Searching crystals that contain tin for a given mean nearest-neighbour distance

Among 11 crystals that contain tin, we look for one with a mean nearest-neighbour distance of 2.03 Å ± 0.01 Å. Candidates are calculated one by one with PET-OMAD-S+D3(BJ) in UPET.

Already known for every candidate is its mean atomic mass:

```
candidate  structure  mean atomic mass (u)
SnO2        I4_1/amd                 50.24
HfSnCl8           P2                 58.08
ZrTi2SnO8        I-4                 36.14
WSnO5             Pm                 54.65
Si7SnC8          R3m                 25.71
SnO2        P4_2/nmc                 50.24
SiSnC2          P3m1                 42.70
MgSnN2           R3m                 42.76
GeSnO4         I-4m2                 42.56
BaSn2PbO6       Amm2                 67.79
TiSnO4          Cmmm                 38.43
```

Since earlier results for crystals that contain tin mostly pair a higher mean atomic mass with a larger mean nearest-neighbour distance, the search is guided by the mean atomic mass. Si7SnC8 is calculated first and gives 1.88 Å. The result is below the target. A higher mean atomic mass is needed, so TiSnO4 (38.43 u) comes next and gives 1.97 Å. The value falls short of the target, so the choice moves to a higher mean atomic mass. MgSnN2 (42.76 u) gives 2.03 Å. This matches the target of 2.03 Å, so this crystal is the one sought. The search ends after three runs.